PET-OMat-S calculations with UPET 0.3.1 locate the biaxial strain in the (001) plane giving Y2HfO5 (Cmcm) a density of 5.781 g/cm³ (tolerance 0.010 g/cm³). The accessible settings are restricted to -1.2, 0, +1.2 and +2.4 %.

We begin at +1.2 % and obtain 5.689 g/cm³. With the value too low, the next step follows from physics: stretching a crystal usually lowers its density. Hence 0 %, giving 5.779 g/cm³. This is within tolerance of the target, and no further runs are needed.